## A target mean nearest-neighbour distance among crystals that contain tellurium

We seek, among 11 crystals that contain tellurium, a crystal whose mean nearest-neighbour distance equals 2.4069 Å to within 0.0200 Å. Each candidate is computed in turn with MACE-MPA-0 in MACE 0.3.16.

For every candidate, mean atomic mass is known in advance:

<table>
<tr><th>candidate</th><th>structure</th><th>mean atomic mass (u)</th></tr>
<tr><td>Mg3CdTe3S</td><td>Pmm2</td><td>75.0</td></tr>
<tr><td>Mg2ZnHgTe2S2</td><td>Fmm2</td><td>79.2</td></tr>
<tr><td>Sn2Pb2Te3Se</td><td>P4/mmm</td><td>139.2</td></tr>
<tr><td>Pd2Te3</td><td>R-3</td><td>119.1</td></tr>
<tr><td>Cd5Te4S</td><td>R3m</td><td>110.5</td></tr>
<tr><td>AgTe</td><td>rock salt</td><td>117.7</td></tr>
<tr><td>Rh3Te4</td><td>C2/m</td><td>117.0</td></tr>
<tr><td>Mg2Zn3Te5</td><td>R3m</td><td>88.3</td></tr>
<tr><td>Zn4TeS3</td><td>Cm</td><td>60.7</td></tr>
<tr><td>MgFeTe2</td><td>P-4m2</td><td>83.8</td></tr>
<tr><td>CdSnTeS</td><td>R3m</td><td>97.7</td></tr>
</table>

Among crystals that contain tellurium, a higher mean atomic mass has mostly gone with a larger mean nearest-neighbour distance in earlier results. The choice of candidates follows this trend.

For MgFeTe2, the first candidate, the calculated mean nearest-neighbour distance is 2.6940 Å.

A lower mean atomic mass is needed, and Zn4TeS3 (60.7 u) is calculated next, returning 2.4035 Å.

Since this agrees with the target of 2.4069 Å, the search ends with this crystal.